**Screening crystals of four elements by volume per atom**

The question here is which of 12 crystals of four elements has a volume per atom of 10.38 Å³, within 0.40 Å³. The volume per atom is calculated one candidate at a time with PBE+U in VASP 6.6.1.

Each candidate's mean atomic mass is known in advance and appears in the table below.

| candidate | mean atomic mass (u) |
|---|---|
| Ca2GdAu14Sb (P3m1) | 173.15 |
| Cs2RbCr2F9 (P6_3/mmc) | 44.73 |
| EuRu2PC (Cmcm) | 79.42 |
| Sr3Ta2NiO9 (P-3m1) | 55.16 |
| V4InTlO9 (C2/m) | 44.46 |
| Ba2ZrMnO6 (Fm-3m) | 51.68 |
| NaLiFe2F7 (Imma) | 24.96 |
| YNi3B4O12 (R32) | 25.01 |
| Ca2GdTaO6 (P2_1/c) | 51.44 |
| NaVBe4O7 (P6_3mc) | 17.07 |
| Rb2CaMnF6 (P4/mmm) | 37.99 |
| La3VSnO8 (Cmcm) | 54.95 |

Previous results for crystals of four elements indicate that the volume per atom is mostly larger where the mean atomic mass is higher. This relation guided the search.

The first candidate is Ba2ZrMnO6, and its volume per atom comes out as 13.53 Å³.

Since the result is above the target, a crystal with a lower mean atomic mass is chosen next. This is NaVBe4O7, whose mean atomic mass is 17.07 u, and it gives 8.48 Å³.

A linear estimate points to a mean atomic mass of about 30.09 u. Among the remaining crystals, YNi3B4O12 is closest (25.01 u). For it, 10.11 Å³ is found.

This is within the tolerance of the target, so this crystal is the one that was looked for.